Selecting from crystals that contain niobium by transverse speed of sound

We look among 14 crystals that contain niobium for one with a transverse speed of sound of 2.82 km/s, within 0.05 km/s. The transverse speed of sound is calculated for one candidate at a time, with MACE-MPA-0 in MACE 0.3.16.

For each candidate, the volume per atom is known from earlier calculations. The values are as follows.

\begin{tabular}{lr}
\hline
candidate & volume per atom (Å³) \\
\hline
TiNb2MoN4 (P-3m1) & 10.411 \\
Ti3NbO8 (Cm) & 12.836 \\
NbAlO4 (Pmma) & 13.580 \\
Nb3Pt (Pm-3n) & 17.518 \\
Nb2Cd3Bi4 (P-43m) & 31.778 \\
NaLaNb2O6 (P4/mmm) & 13.255 \\
TaNb3SiC3 (P3m1) & 12.584 \\
TaNbCr2O8 (C222) & 12.514 \\
SrNb2PbO6 (P4/mmm) & 13.744 \\
Hf2NbVO8 (Cmm2) & 12.298 \\
TaNbMo2As8 (Pm) & 17.604 \\
Ba2ZrNbO6 (Fm-3m) & 14.863 \\
NbCrMo (P3m1) & 15.139 \\
Nb2SbC (P6\_3/mmc) & 16.106 \\
\hline
\end{tabular}

In earlier results for crystals that contain niobium, a lower transverse speed of sound mostly comes with a larger volume per atom. Candidates are chosen with this in mind.

1. First, NbCrMo: the transverse speed of sound is 2.66 km/s.
2. Since this is too low, a crystal with a smaller volume per atom is taken next: SrNb2PbO6, with a volume per atom of 13.744 Å³, which gives 2.86 km/s.

This crystal is the one sought, and the search stops.